This search looked for a crystal among 16 crystals of space group Cm whose band gap came to 1.7 eV within 0.1 eV, calculating each candidate in turn with PBE in Quantum ESPRESSO.

Before the search, the formation energy of each candidate was known from earlier calculations. The values were these.

```
candidate     formation energy (eV/atom)
ZrSiN2O                          -1.7188
Ga7SbAs7P                        -0.2258
Ti3GeO8                          -2.6649
GaIn5N6                           0.0200
Mg6Se5S                          -1.2822
Al2Ga2AsN3                       -0.4689
AlGa3O6                          -2.1033
Zn2HgO3                          -0.9697
Al3Ga2As2P3                      -0.5028
Ge2Sn2Te3S                       -0.2136
Zn4CdTe2Se2S                     -0.5852
HfIn2GeO7                        -2.0710
ZrTi5N4O6                        -2.3766
Ti2Nb3CrN6                       -1.1476
Ga5InSb3As2P                     -0.2201
Ge6SnTe6Se                       -0.1325
```

For crystals of space group Cm, earlier results showed that the band gap was mostly smaller where the formation energy was higher. The search made use of this. Calculation began with Zn2HgO3, whose band gap came out at 0.0 eV. The result fell short of the target, and ZrTi5N4O6, whose formation energy was -2.3766 eV/atom, was chosen for its lower formation energy. It gave 1.7 eV. The result matched the target of 1.7 eV within the tolerance, so this crystal was the one sought.